**Looking through crystals that contain indium for the bulk modulus we are after**

We have 9 crystals that contain indium. We want one with a bulk modulus of 89.50 GPa, give or take 2.00 GPa. Each candidate is calculated separately with PET-MAD-S 1.6 in UPET.

Here is the formation energy of each candidate. We know these from earlier calculations.

```
candidate,structure,formation energy (eV/atom)
In6Sb3As2P,Cm,-0.28
AlIn5SbAs3P2,P1,-0.37
Al2In2SeS5,C2,-0.92
Sc2Ga2InN5,R-3m,-0.93
YInF6,P4/mmm,-3.59
In8Ag6BiSb,Cm,0.02
Al2Ga5InP8,Cm,-0.54
Ga4InAsP4,R3m,-0.45
In4P3N,R3m,-0.19
```

For crystals that contain indium, a higher formation energy mostly goes with a lower bulk modulus. That is what earlier results show. So it guides which candidate we pick. We start with Ga4InAsP4. The result is 71.59 GPa. Below target. We go to Al2In2SeS5, with its lower formation energy of -0.92 eV/atom, and get 88.36 GPa. That is close enough to the target. This crystal is the one, and it took two runs to find.